## Finding a crystal of a chosen density among crystals that contain phosphorus

Target: a density of 7.50 g/cm³, within 0.20 g/cm³, among 11 crystals that contain phosphorus. Each candidate is calculated in turn with rev-vdW-DF2 in VASP. The candidates, with their known mean atomic mass:

| candidate | structure | mean atomic mass (u) |
|---|---|---|
| TiWP2I2 | P-6m2 | 91.2 |
| Ta2P3 | P-6m2 | 91.0 |
| Sn2PI | Pmc2_1 | 98.8 |
| InB2PN2 | P3m1 | 32.6 |
| FeNiP2S6 | C2 | 36.9 |
| Cu2PBr | P-6m2 | 59.5 |
| ZnPS3 | C2/m | 38.5 |
| Ca2SnPI3 | P4/mmm | 87.2 |
| WMoP2Br2 | P-6m2 | 83.6 |
| Al2B3PN4 | Cm | 17.3 |
| Ga5Sb4P | P4/mmm | 86.7 |

Earlier results for crystals that contain phosphorus show that those with a higher mean atomic mass mostly have a higher density. This was used to guide the choice. For Ta2P3, taken first, the density is 8.99 g/cm³. The value lies above the target. A lower mean atomic mass is therefore sought, and WMoP2Br2, at 83.6 u, gives 7.45 g/cm³. This crystal meets the target. The search was completed in two runs.